Strain along [001] under uniaxial stress as a control on the transverse strain of Al3GaP4 (P-43m)

The target is a transverse strain of 0.502 % for Al3GaP4 (P-43m), within 0.050 %. We calculate with PET-OMat-S in UPET 0.3.1 to locate the strain along [001] under uniaxial stress that gives it. Runs are available at -1.5, -0.75, +0.75 and +1.5 % and at no other setting.

A first calculation at +0.75 % gives -0.226 %.

With the value too low, the study turns to the side that the physics favours, because a crystal that is stretched in one direction usually shrinks across it. It runs -0.75 % and obtains 0.250 %.

A straight line through the two latest points meets the target near -1.54 %. At -1.5 %, the closest available setting, we obtain 0.496 %.

The value is close enough to the target, so the search concludes after three runs.